Which biaxial strain in the (100) plane gives Bi2SeO2 (I4/mmm) a band gap of 0.81 eV, within 0.01 eV? To find out, we ran EV93 calculations in VASP at several settings. Before these calculations, all structures were relaxed with HSE06. We were able to run the calculations at 0, +1, +2 and +3 %, and at no other settings.

A first calculation at +1 % gives a value of 0.73 eV. That result is too low. To see which direction raises it, a second run is made at +3 %, giving 0.55 eV. Based on a linear estimate through the last two runs, the target should lie at about +0.1 %. At 0 %, the nearest available setting, the result is 0.81 eV. This is within the tolerance, and the search ends with three runs in total.